Calculations with PBE in SIESTA tell us at which biaxial strain in its plane the band gap of WMoS4 (single layer) equals 1.803 eV within 0.007 eV. Only the settings -1.5, -0.75, 0, +0.75 and +1.5 % are available for a run, and the search stays within them.

The search begins at +0.75 %, which gives 1.522 eV. Too low, and with only one run we cannot yet choose a direction. At -0.75 %, the second run yields 1.805 eV. That is close enough to the target of 1.803 eV, and the search ends here.